Our task is to find the biaxial strain in the (0001) plane for which the mean nearest-neighbour distance of Ga2InN3 (P3m1) comes to 1.980 Å, allowing a deviation of 0.001 Å. The calculations are done with PBEsol in VASP 6.6.1. The available settings are -2, -1, 0, +1 and +2 %. Any answer therefore has to be one of these values.

At 0 %, the starting point, the calculation yields 1.970 Å. The result so far is too low. Since stretching a crystal usually moves its atoms apart, the next setting should lie on the side that corrects this, so we ran +2 %, which gave 1.980 Å. The value is within the tolerance, which completes the search after two runs.